Screening crystals that contain strontium by maximum zone-centre phonon frequency without LO shift

We look for a maximum zone-centre phonon frequency without LO shift of 349 cm⁻¹, within 20 cm⁻¹, among 10 crystals that contain strontium, calculating one candidate at a time with SevenNet-l3i5 in SevenNet. Here is the bulk modulus of each candidate, as found in earlier calculations.

```
candidate           bulk modulus (GPa)
SrNb2C2 (P2/m)                      99
Sr2PtSO6 (C2/m)                     73
Sr2Li2SeSF2 (P4mm)                  52
Sr2CaF6 (Immm)                      74
Sr2GePbO6 (Fm-3m)                  128
Sr2SiO4 (I4/mmm)                   130
SrAl2PbO6 (P4/mmm)                 161
SrSbP (P4/nmm)                      48
Sr2NbAlO6 (P4/mmm)                 162
Sr2HfSnN4 (C2/m)                   137
```

Earlier results for crystals that contain strontium show that those with a higher bulk modulus mostly have a higher maximum zone-centre phonon frequency without LO shift. We use this to guide the choice.

We start with Sr2HfSnN4. Its maximum zone-centre phonon frequency without LO shift comes out as 563 cm⁻¹. Since the value is too high, the next candidate has a lower bulk modulus: Sr2CaF6 with 74 GPa, giving 336 cm⁻¹. Sr2CaF6 meets the target with 336 cm⁻¹, after two runs.